Finding a target density of states near the Fermi level within films that contain cobalt

The question is which of 13 films that contain cobalt reaches a density of states near the Fermi level of 0.98 states/eV per atom, within 0.02 states/eV per atom. I compute the candidates one by one with PBE in Quantum ESPRESSO.

From earlier calculations, I already have the mean nearest-neighbour distance for every candidate:

| candidate | crystal structure | film | mean nearest-neighbour distance (Å) |
|---|---|---|---|
| Fe2Co(001) | Fmmm | 18.1 Å | 2.44 |
| AlCo(10-10) | R-3m | 6.3 Å | 2.43 |
| FeCo3(110) | P4/mmm | 5.3 Å | 2.47 |
| CoCu2(0001) | – | 13 Å, Cu at the surface | 2.52 |
| FeCo(010) | Cmmm | 12.1 Å | 2.43 |
| Co3W(111) | Cu3Au type | 6.2 Å | 2.50 |
| Co3Se4(001) | C2/m | 16.1 Å | 2.33 |
| CoNiSiGe(110) | Pmm2 | 9.0 Å | 2.34 |
| TiAl2CoNi2(11-20) | P3m1 | 4.1 Å | 2.40 |
| CoNi3PdPt(100) | – | 13 Å, Pd at the surface | 2.52 |
| Co2NiIr(100) | P2_1/m | 15.4 Å | 2.46 |
| MnCoGe(11-20) | P6_3/mmc | 4.1 Å | 2.48 |
| CoAuGe2(100) | Pmn2_1 | 3.6 Å | 2.36 |

Earlier results for films that contain cobalt show that those with a larger mean nearest-neighbour distance mostly have a higher density of states near the Fermi level. I used this to choose among the candidates. My first calculation is for CoNi3PdPt(100) and gives 1.39 states/eV per atom. The result is too high. I move to a smaller mean nearest-neighbour distance and try TiAl2CoNi2(11-20) (2.40 Å), which gives 0.89 states/eV per atom. The result is too low. I move to a larger mean nearest-neighbour distance and try AlCo(10-10) (2.43 Å), which gives 0.97 states/eV per atom. So this crystal is the one I was looking for, found after three runs.